At which biaxial strain in the (001) plane does the minimum direct gap of BaTiO3 (P4mm) reach 2.68 eV, within 0.02 eV? Calculations with TPSS in Quantum ESPRESSO are used to find out. The geometries come from an earlier relaxation with PBEsol. Only the settings -2, -1, 0, +1 and +2 % can be computed.

A first calculation at 0 % yields 2.43 eV. This is too low, and one run does not show which direction to take. A second run at +1 % gives 2.32 eV. A linear estimate from the last two results puts the target near -2.3 %. The closest setting available, -2 %, gives 2.69 eV. With the target at 2.68 eV, the result falls within the tolerance. The search therefore stops.